The aim here is to find the pressure that gives Ba3ZrTi2O9 (Pmm2) a lattice parameter a of 3.9763 Å within 0.0050 Å. All calculations were done with r2SCAN in VASP. Only 0, 4, 8 and 16 GPa can be used as settings.

I started at 4 GPa, which gives 4.0495 Å. The value so far is too high. Since pressure usually shortens the lattice parameters, I moved to 16 GPa, which gave 3.9773 Å. This falls within the tolerance, which ends the search after two runs.